Among 12 crystals of four elements, a crystal with a Debye temperature of 299.48 K within 10.00 K is sought. The Debye temperature is calculated for one candidate at a time, with SevenNet-l3i5 in SevenNet.

Earlier calculations give the volume per atom of every candidate, as listed in the following table.

| candidate | structure | volume per atom (Å³) |
|---|---|---|
| LaAlPbO4 | I4mm | 13.34 |
| ScGaBi2O6 | R3 | 13.19 |
| MgIn4CdO8 | F-43m | 13.93 |
| Mg2SiSnO6 | Cm | 12.12 |
| La4SeS3O4 | Cm | 19.99 |
| V2ZnP4O14 | P-1 | 12.28 |
| InTlSeS | R3m | 26.35 |
| LaGaAu2O4 | C2/m | 16.12 |
| CoNiMoSi6 | I4mm | 14.03 |
| MnFeNiPd | Pmmm | 12.69 |
| Fe3Rh3SiGe2 | P-6 | 14.22 |
| LaYHf2O7 | Imma | 13.81 |

The choice is guided by earlier results for crystals of four elements, in which a larger volume per atom mostly came with a lower Debye temperature.

1. For CoNiMoSi6, the first candidate, a Debye temperature of 400.39 K is obtained.
2. With the result too high, La4SeS3O4 is calculated next, as its volume per atom of 19.99 Å³ is larger. The value obtained is 304.60 K.

This is the crystal that was looked for. The search is concluded after two runs.